Using PBE in VASP, we calculate the effective electron mass of 10 crystals of space group Cmcm that contain nitrogen one at a time until one reaches 0.468 mₑ, within 0.030 mₑ. Each candidate's band gap is known from earlier calculations. These values are shown below.

```
candidate  band gap (eV)
BaCaZnN2             0.7
Hf3N2O3              3.3
YScInN3              1.0
YIn2N3               0.5
Sc3AlInN5            0.5
Ta3N5                1.2
Nb3N5                0.8
Zr3N2O3              2.8
ScAlGaN3             1.7
YSc2In2N5            0.8
```

Among crystals of space group Cmcm that contain nitrogen, a larger band gap has mostly gone together with a larger effective electron mass in earlier results, and the search makes use of this. The search starts with YScInN3, whose effective electron mass is found to be 0.376 mₑ. Since the value is too low, we move to a crystal with a larger band gap, namely Ta3N5 at 1.2 eV. Its result is 0.420 mₑ. The last two results, joined by a straight line, point to a band gap of about 1.4 eV. We take ScAlGaN3, whose band gap of 1.7 eV is closest, and obtain 0.458 mₑ. Since this result falls within the tolerance, this is the crystal that was sought, found after three runs.